One of 10 crystals of two elements is wanted with a minimum optical phonon frequency of 260.4 cm⁻¹, within 9.0 cm⁻¹. Candidates are calculated one at a time with PBEsol, using GPAW. Each candidate's bulk modulus has been calculated before, and those values are collected below.

| candidate | bulk modulus (GPa) |
|---|---|
| MoB2 (P6/mmm) | 319.8 |
| Mg3As2 (P-3m1) | 56.8 |
| SiGe7 (P-43m) | 72.0 |
| Ta2Mo (P-3m1) | 227.4 |
| MoP (WC type) | 236.5 |
| BaF2 (fluorite) | 60.8 |
| TiGa12 (Im-3) | 75.5 |
| Al2Ru (antifluorite) | 134.2 |
| Li3As (P6_3/mmc) | 36.3 |
| ZnS (P6_3mc) | 79.6 |

Past results for crystals of two elements suggest that a higher bulk modulus mostly comes with a higher minimum optical phonon frequency. The search leans on that tendency when picking candidates.

The calculation begins with Li3As and returns 80.8 cm⁻¹. The result falls short, which calls for a crystal with a higher bulk modulus. The choice falls on Al2Ru, at 134.2 GPa, and the calculation gives 263.3 cm⁻¹. That is within the tolerance, so this crystal is the one the search was looking for, found after two runs.